The goal is a mean nearest-neighbour distance of 2.481 Å for FeNi3 (Cu3Au type), give or take 0.001 Å. The question is what pressure gets there. We use MACE-MPA-0 calculations in MACE 0.3.16 to find out. Runs were possible at a fixed set of settings only. These were 0, 2.5, 5 and 7.5 GPa.

The first run is at 0 GPa. It gives 2.508 Å. The search tries 2.5 GPa next and gets 2.499 Å. The reason for this choice is simple. The value was too high, and pressure usually brings the atoms closer together. A straight line through the last two runs hits the target at about 7.5 GPa. The nearest available setting is 7.5 GPa. It gives 2.481 Å. That meets the target of 2.481 Å, so the search is over.